This search looks for the biaxial strain in the (001) plane that gives MgCd2Se2S (Imm2) a band gap of 1.943 eV. The tolerance is 0.006 eV. Each run uses HSE03 in VASP 6.6.1. The geometries were not relaxed in these runs. They had been relaxed with PBE before. Only -3.6, -2.4, -1.2 and 0 % can be used. Other settings are not available for runs.

At 0 %, the first calculation gives 1.965 eV. Run one sat at the edge of the available settings. It came out too high. The remaining candidates all lie on one side. Next is −1.2 %. Its value is 1.944 eV. The result meets the target of 1.943 eV within the tolerance. The search stops after two runs.